**Locating a prescribed mean nearest-neighbour distance within a set of crystals that contain germanium**

The question is which of 12 crystals that contain germanium has a mean nearest-neighbour distance of 2.77 Å, to within 0.04 Å. Candidates are calculated one after the other with PET-OMat-S+D3(BJ) in UPET 0.3.1. The mean atomic mass is already known for every candidate. The table below lists it.

| candidate | structure | mean atomic mass (u) |
|---|---|---|
| Ge3Sn3N8 | P-6 | 49.01 |
| GeSn2Se5S | Cm | 81.89 |
| Si2GeO6 | C222 | 24.98 |
| ZnCu2GeTe4 | I-42m | 96.94 |
| MgGeAs2 | I-42d | 61.69 |
| Ge5Sn3 | P3m1 | 89.91 |
| Cd2Ge2AsP3 | C2 | 67.24 |
| GeSn5C4 | I-4 | 71.42 |
| SiGeO4 | P-42_1m | 27.45 |
| ZrGeTe4 | Cmc2_1 | 112.38 |
| CsGeI3 | P4/mbm | 117.25 |
| ZnGeN2 | Pna2_1 | 41.51 |

In crystals that contain germanium, the mean nearest-neighbour distance has mostly increased with the mean atomic mass in earlier results. The search relies on this tendency when choosing candidates.

The calculation begins with GeSn2Se5S and yields 2.61 Å. This result is too low. A crystal with a higher mean atomic mass is taken next. This is Ge5Sn3, with a mean atomic mass of 89.91 u, and it gives 2.57 Å. The rule of thumb fails for Ge5Sn3, whose result lies further from the target. Other factors besides the mean atomic mass must play a role. The search proceeds. Since the result is too low, a candidate with a higher mean atomic mass is chosen. ZnCu2GeTe4 has a mean atomic mass of 96.94 u and gives 2.56 Å. Contrary to the expected trend, ZnCu2GeTe4 takes the value further from the target. This shows that the mean atomic mass is not the only factor. The search continues. Since the result is too low, a candidate with a higher mean atomic mass is chosen. ZrGeTe4 has a mean atomic mass of 112.38 u and gives 2.76 Å. It meets the target of 2.77 Å within the tolerance. The search ends after four runs.